The search covered 10 crystals of three elements, and the aim was a volume per atom of 13.36 Å³, within 0.70 Å³. The volume per atom was obtained for each candidate in turn with r2SCAN in VASP 6.6.1. Already known for all candidates was the mean atomic mass, as shown in the following table.

\begin{tabular}{lr}
\hline
candidate & mean atomic mass (u) \\
\hline
Si4GeSn3 (Cm) & 68 \\
CaCuH3 (cubic perovskite) & 21 \\
NaTlTe2 (I-4m2) & 121 \\
Mg2ZnO3 (P3m1) & 27 \\
Zr4CuAg (C2/m) & 89 \\
Ta2NbN3 (Imm2) & 83 \\
Sn4TeSe3 (Cmmm) & 105 \\
WMo2Si6 (C222) & 60 \\
Al2CoNi (P4/mmm) & 43 \\
Na2Sn5Bi (I4/mmm) & 106 \\
\hline
\end{tabular}

Earlier results for crystals of three elements had shown that those with a higher mean atomic mass mostly had a larger volume per atom, and this guided the choice.

The search began with Si4GeSn3, which gave 25.60 Å³.

As the value was above the target, CaCuH3 was calculated next, having a lower mean atomic mass, 21 u. It gave 9.29 Å³.

A straight line through the two most recent results met the target at a mean atomic mass of about 33 u. Since Mg2ZnO3 came nearest with 27 u, it was taken next and gave 11.80 Å³.

Too low a value led to Al2CoNi, whose mean atomic mass of 43 u was higher. The calculation gave 11.48 Å³.

For Al2CoNi, the value moved away from the target rather than toward it. This showed that the mean atomic mass did not decide everything, and the search was continued. Since the result was too low, the search moved to WMo2Si6, a crystal with a higher mean atomic mass of 60 u. Its value was 13.31 Å³.

The crystal examined last was accordingly the one being looked for.